Which of 13 crystals that contain indium has a formation energy of −1.68 eV/atom, within 0.07 eV/atom, is determined by calculating the formation energy for one candidate at a time with PBE in Quantum ESPRESSO.

The table below lists the volume per atom of each candidate, taken from earlier calculations.

\begin{tabular}{lrr}
\hline
candidate & structure & volume per atom (Å³) \\
\hline
InAlN2 & P4/mmm & 11.0 \\
ZnIn4SnN6 & Cm & 15.3 \\
In2Bi & P6/mmm & 29.7 \\
In8P3N5 & P3m1 & 19.4 \\
Ga2In3As2P3 & Cm & 25.4 \\
In5As2P3 & R3m & 27.6 \\
Sc2GaInN4 & P2/m & 11.5 \\
AlGaIn2As4 & Pmm2 & 26.4 \\
Sc2InBN4 & I-4m2 & 11.2 \\
Zn2AlGaIn2O8 & R3m & 11.8 \\
GaInBiP & R3m & 29.6 \\
InAlN2 & P-4m2 & 13.1 \\
Ga3InO6 & R3 & 10.8 \\
\hline
\end{tabular}

For crystals that contain indium, earlier results indicate that the formation energy is mostly higher where the volume per atom is larger. Candidates are chosen accordingly. The first candidate is In2Bi, with a calculated formation energy of 0.06 eV/atom. With the result too high, Ga3InO6 is calculated next, as its volume per atom of 10.8 Å³ is smaller. The value obtained is −1.68 eV/atom. This is the crystal that was looked for. The search is concluded after two runs.